The search covers 16 point defects in crystals that contain silicon. For each candidate, the unnamed code calculates the substitution energy with HSE06. The target is 9.58 eV, with a tolerance of 0.40 eV. The following table lists the distance to the site's neighbours of each candidate. These values come from earlier calculations.

<table>
<tr><th>candidate</th><th>crystal structure</th><th>defect</th><th>mean distance to neighbours (Å)</th></tr>
<tr><td>NiSi</td><td>P2_13</td><td>Ge-doped, cell of 32 atoms</td><td>2.4534</td></tr>
<tr><td>ScSiSe3</td><td>–</td><td>Tl-doped, sheet, cell of 40 atoms</td><td>2.6284</td></tr>
<tr><td>SiGe9</td><td>I-4</td><td>Sn-doped, cell of 40 atoms</td><td>2.5935</td></tr>
<tr><td>ZrSiO4</td><td>I4_1/amd</td><td>Bi-doped, cell of 48 atoms</td><td>2.0186</td></tr>
<tr><td>WSi2</td><td>I4/mmm</td><td>Au-doped, cell of 27 atoms</td><td>2.6633</td></tr>
<tr><td>SiC</td><td>P3m1</td><td>Co-doped, cell of 40 atoms</td><td>1.9536</td></tr>
<tr><td>NbWSi2C4</td><td>P3m1</td><td>B-doped, cell of 32 atoms</td><td>2.0934</td></tr>
<tr><td>SiN2</td><td>Pa-3</td><td>Zn-doped, cell of 48 atoms</td><td>2.0014</td></tr>
<tr><td>SrPt2Si</td><td>P6_222</td><td>Ca-doped, cell of 36 atoms</td><td>3.4967</td></tr>
<tr><td>Ni2SiO4</td><td>spinel</td><td>Pt-doped, cell of 28 atoms</td><td>2.2208</td></tr>
<tr><td>YSi2</td><td>I4_1/amd</td><td>Hf-doped, cell of 30 atoms</td><td>2.9998</td></tr>
<tr><td>TiSi</td><td>Pnma</td><td>Cd-doped, cell of 32 atoms</td><td>2.6831</td></tr>
<tr><td>MoSi2</td><td>I4/mmm</td><td>W-doped, cell of 27 atoms</td><td>2.6027</td></tr>
<tr><td>Si2N2O</td><td>Cmc2_1</td><td>Pd-doped, cell of 60 atoms</td><td>1.9493</td></tr>
<tr><td>Y5Si3</td><td>P6_3/mcm</td><td>Sn-doped, cell of 32 atoms</td><td>3.2636</td></tr>
<tr><td>SiS2</td><td>I-42d</td><td>Ge-doped, cell of 48 atoms</td><td>2.2255</td></tr>
</table>

Among point defects in crystals that contain silicon, a larger distance to the site's neighbours mostly goes with a lower substitution energy. The search uses this to choose the next candidate.

Candidate one is Sn-doped SiGe9. It yields 0.26 eV.

The result lies below the target. The search moves to a smaller distance to the site's neighbours. The next candidate is Pd-doped Si2N2O, with 1.9493 Å. It yields 9.65 eV.

This crystal meets the tolerance. The search among candidates is complete.